# Selection of crystals of space group P4/mmm that contain fluorine by density

This search looked among 14 crystals of space group P4/mmm that contain fluorine for one with a density of 2.8 g/cm³, within 0.2 g/cm³. Candidates were calculated one after another using PBEsol in Quantum ESPRESSO. The table below gives the known mean atomic mass of each candidate.

```
candidate  mean atomic mass (u)
CsBr2F                    77.93
SrMgF4                    31.32
ScAl2F9                   22.49
Ba2SbF                   103.85
K2ZnCdF6                  37.00
CuGePF                    46.54
MgPbF4                    51.25
TaSF2                     62.75
RbLiMgF4                  27.53
CsKClF                    56.61
InHF2                     38.46
BaCdF4                    54.29
CuPbPF                    80.18
YBi2O4F                   73.73
```

For crystals of space group P4/mmm that contain fluorine, earlier results indicated that the density is mostly higher where the mean atomic mass is higher. This was used to pick candidates.

The search started from YBi2O4F, which gave 8.0 g/cm³.

To bring the value down, a lower mean atomic mass was needed. RbLiMgF4, with a mean atomic mass of 27.53 u, came next and gave 3.1 g/cm³.

The straight line through the two latest results met the target at a mean atomic mass of about 24.70 u, and ScAl2F9, at 22.49 u, was the nearest candidate left. It gave 2.8 g/cm³.

The search ended here, since this crystal was the one being looked for.